Which of these 16 crystals that contain beryllium has a band gap of 11.33 eV, within 0.40 eV? We calculate the band gap one candidate at a time with GLLB-SC in GPAW. The crystal structures were relaxed beforehand with PBEsol.

Below is the mean atomic mass for every candidate, known before the search starts.

```
candidate        structure  mean atomic mass (u)
Be4Se3S              P-43m                  38.1
Zn4Be2Se3S3             Cm                  51.1
BeSO4                  I-4                  17.5
Zn4Be2Te2Se3S           Cm                  67.0
Be3Te2S                 Cc                  52.4
Zn2Be2Te2SeS          P3m1                  64.4
BaBeTe2               R-3m                 100.4
BeS               wurtzite                  20.5
Zn4Be2TeSe3S2           Cm                  59.0
Zn3BeS4               P3m1                  41.7
BeTe           zinc blende                  68.3
BeO               wurtzite                  12.5
Li2BeSiO4           C222_1                  14.4
CsBe2BO3F2             R32                  27.5
MgBeHg2S4             P3m1                  70.3
Zn3BeSeS3             P3m1                  47.5
```

Earlier results for crystals that contain beryllium show that those with a higher mean atomic mass mostly have a smaller band gap. We use this to guide the choice.

Starting with Zn4Be2TeSe3S2, we get a band gap of 2.50 eV.

The result is below the target, so the next pick has a lower mean atomic mass. That is BeO, with 12.5 u, and it gives 11.29 eV.

This is the one we were looking for, found after two runs.